**Finding the thickness of a film with (11-20) faces that sets the density of states near the Fermi level of NbN (WC type)**

For NbN (WC type), the thickness of a film with (11-20) faces is changed until the density of states near the Fermi level is 0.447 states/eV per atom, within 0.008 states/eV per atom. All runs are done with PBE in SIESTA 5.4.2. These calculations start from structures relaxed with a different method, PBEsol. Only the values 5.9, 7.3, 8.8 and 10.3 Å can be sampled in the calculations.

At 7.3 Å, the first run gives 0.541 states/eV per atom. This is too high. One run does not show which way to go, so a second run is made at 5.9 Å. It gives 0.602 states/eV per atom. The direction was wrong. A run on the other side, at 8.8 Å, gives 0.539 states/eV per atom. The last step went the right way but not far enough. The next run is at 10.3 Å, further on, and gives 0.447 states/eV per atom. This meets the target of 0.447 states/eV per atom within the tolerance. The search ends.